### Finding the biaxial strain in the (0001) plane that gives TaAs (WC type) a chosen mean nearest-neighbour distance

For TaAs (WC type), we search for the biaxial strain in the (0001) plane that brings the mean nearest-neighbour distance to 2.627 Å, accepting any result within 0.002 Å. All runs use rSCAN in GPAW. Runs are available at -3, -1.5, 0, +1.5 and +3 % and at no other settings.

The first run, at 0 %, gives 2.617 Å. The value obtained so far is too low. Since stretching a crystal usually moves its atoms apart, the next run uses +3 %, which gives 2.638 Å. Fitting a straight line through the last two runs, we expect the target near +1.4 %. The closest setting available is +1.5 %, and there the result is 2.627 Å. This is within the tolerance, so the search is complete.